Goal: a minimum direct gap of 1.198 eV, with a tolerance of 0.100 eV. Candidates: 12 crystals of space group I4/mmm. Method: revTPSS in VASP, one crystal per run.

The mean atomic mass is already known for every candidate:

```
candidate   mean atomic mass (u)
Sc3In2N5                      43
CsAuBr3                      114
SnPb4Te5                     159
Pb3Te2Se                     159
Rb2Li2Br2O                    52
Sr2ZrO4                       47
Mg3Zn2O5                      28
Al2GaN3                       28
Rb2K2Br2O                     61
Sr2SiO4                       38
Sr2SnO4                       51
Sr2PbO4                       64
```

In earlier results on crystals of space group I4/mmm, mean atomic masses and minimum direct gaps mostly move in opposite directions: a higher mean atomic mass, a smaller minimum direct gap. That guides the choice.

A first run on Al2GaN3 returns a minimum direct gap of 3.535 eV. Above target, so CsAuBr3 is chosen for its higher mean atomic mass of 114 u. It yields 0.616 eV. Too low. A crystal with a lower mean atomic mass comes next: Rb2K2Br2O, at 61 u. It gives 1.263 eV. The search ends here, after three runs. This crystal is the one sought.